Goal: a formation energy of −1.8410 eV/atom, within 0.1000 eV/atom, among 9 crystals of space group Imm2. Method: SevenNet-0 in SevenNet, applied to one candidate after another.

For each candidate, earlier calculations provide the volume per atom. These values are collected below.

| candidate | volume per atom (Å³) |
|---|---|
| Y3AlInN5 | 13.39 |
| ZrHfTiN3 | 11.30 |
| IrRu3 | 14.08 |
| SrZrAl2O6 | 10.60 |
| SrCaRu2O6 | 12.22 |
| CaZrAl2O6 | 10.22 |
| Al3AsP2 | 21.67 |
| BaZrAl2O6 | 11.23 |
| AlGaInSb3 | 32.26 |

The trend holds within crystals of space group Imm2. Earlier results link a larger volume per atom to a higher formation energy in most cases. So the volume per atom guides the choice. The first candidate is Y3AlInN5. Its formation energy comes out as −1.1219 eV/atom. The last result is too high. So the next candidate has a smaller volume per atom: SrZrAl2O6, at 10.60 Å³. It gives −3.0553 eV/atom. Drawing a straight line through the last two results gives about 12.35 Å³ for the volume per atom. Of those left, SrCaRu2O6 (12.22 Å³) is nearest: −1.8020 eV/atom. That crystal meets the target of −1.8410 eV/atom. The search ends after three runs.